The aim is to find the pressure at which AlGa3O6 (Cm) attains a band gap of 2.425 eV (tolerance 0.020 eV). Calculations with PBE in VASP 6.6.1 are used to answer this. The admissible settings are limited to 0, 2.5, 5, 7.5 and 10 GPa.

The first run, at 5 GPa, gives 2.634 eV. This is too high. As a single run does not show which direction to take, a second run is made at 7.5 GPa. It gives 2.736 eV. The straight line through the previous two results meets the target at about -0.1 GPa. Taking the nearest available setting, 0 GPa, the value obtained is 2.418 eV. The target is thereby reached within the tolerance, which ends the search after a total of three runs.